To find the biaxial strain in the (001) plane for which the in-plane stress of La2Se2O (P2_1/c) equals 1.46 GPa within 0.20 GPa, we run a series of PET-MAD-S 1.6 calculations in UPET 0.3.1. Runs can be carried out at -1.6, -0.8, +0.8 and +1.6 % but not in between or beyond these settings.

The search begins at +0.8 %, with a result of 0.73 GPa. It is well established that more stretching needs more tensile stress. With the current value too low, the sensible next choice is +1.6 %, and it yields 1.53 GPa.

This meets the tolerance, and the search ends here, having taken two runs in total. An interpolation between the runs places the exact value of 1.46 GPa at roughly +1.530 %.